The question is which of 11 crystals that contain magnesium reaches a band gap of 1.31 eV, with a tolerance of 0.10 eV. Candidates are calculated individually with optB88-vdW in SIESTA 5.4.2. The candidates and their known mean atomic mass are as follows.

| candidate | structure | mean atomic mass (u) |
|---|---|---|
| Mg2ZnCdO4 | P4/mmm | 36 |
| Mg2Ge | antifluorite | 40 |
| Mg2ScCuS4 | I-42m | 36 |
| MgS | wurtzite | 28 |
| MgGePN | P3m1 | 35 |
| MgAg | CsCl type | 66 |
| Mg6Se5S | R3 | 48 |
| MgAgPdSn | F-43m | 89 |
| Mg4As2S | P4/mmm | 40 |
| Mg4PI5 | P-62m | 76 |
| MgCuPdSn | F-43m | 78 |

The candidates are crystals that contain magnesium. For such crystals that contain magnesium, earlier results link a higher mean atomic mass with a smaller band gap in most cases. The choice relies on this link.

The first candidate is Mg6Se5S, with a band gap of 2.77 eV. The result is too high, so the next candidate has a higher mean atomic mass: Mg4PI5, at 76 u. It gives 1.22 eV. With this result the target of 1.31 eV is met, and the search stops after two runs.